At which pressure does the minimum direct gap of Si5Ge (P3m1) reach 1.952 eV, within 0.008 eV? Calculations with G0W0@PBE in ABINIT should answer this. The structures come from an earlier relaxation with PBEsol. The available settings are 0, 1, 2 and 3 GPa, and no others.

We start at 0 GPa and get 1.892 eV. Too low on the first run, at the edge of the range. Only one direction is left to search. With 1 GPa, the result is 1.928 eV. Going by a straight line through the last two results, the target should be near 1.7 GPa. At 2 GPa, the nearest setting, we get 1.967 eV. Between 1 GPa and 2 GPa there are no other settings, and the target of 1.952 eV lies between their results. Neither result is within the tolerance, so no setting fits. The best we have is 2 GPa, giving 1.967 eV. A linear estimate places the target near 1.6 GPa.